For Ti3Al (P6_3/mmc), find the biaxial strain in the (0001) plane that gives a density of 4.41 g/cm³, within 0.01 g/cm³. Method r2SCAN, program VASP. Choice of setting is restricted to -2.25, -1.5, -0.75 and 0 %.

Beginning at 0 %: 4.28 g/cm³. Value too low. Because stretching a crystal usually lowers its density, the search moves to −1.5 %. Result: 4.37 g/cm³. A straight line through the last two runs reaches the target near −2.17 %. The nearest available setting is −2.25 %, which gives 4.42 g/cm³. This lies within tolerance. No further runs are needed.